### Search over strain along [001] under uniaxial stress for a target band gap in GaInAsP (Pmm2)

For GaInAsP (Pmm2), the strain along [001] under uniaxial stress was sought at which the band gap equals 1.24 eV to within 0.01 eV, using VASP 6.6.1 with HSE06. All structures were relaxed beforehand with r2SCAN, and these geometries were kept for the present calculations. No settings other than -3.6, -2.4, -1.2 and 0 % are accessible in the calculations.

The first setting tested was 0 %, giving 1.12 eV. The first run was made at the extreme end of the available settings, and its result was too low. Only settings on one side therefore remain, and -1.2 % was taken next. It gave 1.17 eV. A linear estimate from the last two results places the target near -2.9 %. The closest available setting is -2.4 %, which gave 1.21 eV. Joining the last two results by a straight line puts the target at roughly -3.3 %. At -3.6 %, the nearest available setting, the result was 1.24 eV. This is within the tolerance of the target, and the search was ended after four runs.

The runs are summarised below in chronological order.

| strain (%) | band gap (eV) |
|---|---|
| 0 | 1.12 |
| -1.2 | 1.17 |
| -2.4 | 1.21 |
| -3.6 | 1.24 |